## Which of the crystals of four elements has the wanted refractive index?

The aim is to find, among 14 crystals of four elements, a crystal whose refractive index is 3.143 within 0.040. We calculate one candidate after another, using PBE in VASP. For each candidate, the band gap is available from previous calculations and is listed below.

```
candidate           band gap (eV)
YAlGaN3 (Cm)                2.427
CaZn6CdS8 (P-42m)           1.869
LaScB2O6 (R-3)              4.560
LaLuAl2O6 (R32)             4.902
BaSrZr2O6 (I4mm)            3.253
LaTiBiO6 (P312)             1.636
Ca2ZrHfO6 (R3m)             3.734
LaGa2BiO6 (P4/mmm)          2.529
LaYGa2O6 (R32)              3.493
Al3Ga3AsP5 (Pmm2)           1.423
AlGaInP3 (Imm2)             1.358
KLaZr2O6 (Pmm2)             3.292
LaLuCl2O2 (Imma)            4.473
Ca2ZrHfO6 (P4mm)            3.547
```

Within crystals of four elements, earlier results show the band gaps and refractive indices mostly moving in opposite directions, with a larger band gap usually meaning a lower refractive index. This is what guides our choice.

1. The first candidate is LaLuCl2O2, and its refractive index comes out as 2.068.
2. To bring the result up, we choose AlGaInP3, whose band gap is smaller at 1.358 eV. The calculation gives 3.162.

With this result inside the tolerance, the search has found its crystal after two runs.